Finding the biaxial strain in the (0001) plane that gives PbSbAsO6 (P312) a chosen strain normal to the plane

We look for the biaxial strain in the (0001) plane that brings the strain normal to the plane of PbSbAsO6 (P312) to -2.37 %, within 0.20 %, using PBEsol calculations in Quantum ESPRESSO 7.5. Only the settings -2.4, -1.2, +1.2 and +2.4 % are available for runs.

Starting at -2.4 %, the result is 2.54 %.
The result so far is too high. As a crystal that is stretched in a plane usually gets thinner across it, the search moves to +1.2 %, which yields -1.24 %.
A linear estimate from the last two runs gives about +2.3 %. The next run uses the nearest setting, +2.4 %, and gives -2.45 %.
The target -2.37 % is met within the tolerance, and the search ends.